Calculations with PBEsol in VASP were used to find the share of Cd replaced by Hg that brought the volume per atom of CdS (wurtzite) to 25.16 Å³, within 0.04 Å³. Runs were possible only at 0, 33.3, 50, 83.3 and 100 %.

The first run, at 83.3 %, gave 25.42 Å³. Too high. With only one point the direction was not known, so a second run followed at 50 %, giving 25.16 Å³. The search ended here, since the result was inside the tolerance. Total: two runs.